This search goes through 8 crystals that contain nitrogen, one at a time, until one shows a bulk modulus of 166.5 GPa within 9.0 GPa. Method: LDA in CP2K. Known formation energy of the candidates, taken from earlier calculations:

| candidate | structure | formation energy (eV/atom) |
|---|---|---|
| TiN | rock salt | -2.267 |
| Ti4CN3 | Pm-3m | -1.964 |
| Sc2AlInN4 | P2/m | -1.503 |
| Sn2NClF4 | Pmmm | -1.255 |
| Cr3AlN | Pm-3m | -0.515 |
| Ga4P3N | P-43m | -0.366 |
| MgSiN2 | P3m1 | -1.122 |
| ScAlN2 | P4/mmm | -1.856 |

Guide for the choice: in earlier results for crystals that contain nitrogen, formation energy and bulk modulus mostly move in opposite directions, a higher formation energy with a lower bulk modulus.

The first candidate is Sc2AlInN4. Its bulk modulus comes out as 224.4 GPa. The value lies above the target. A higher formation energy is called for, and MgSiN2, at -1.122 eV/atom, gives 162.2 GPa. This is the crystal sought, and the search ends.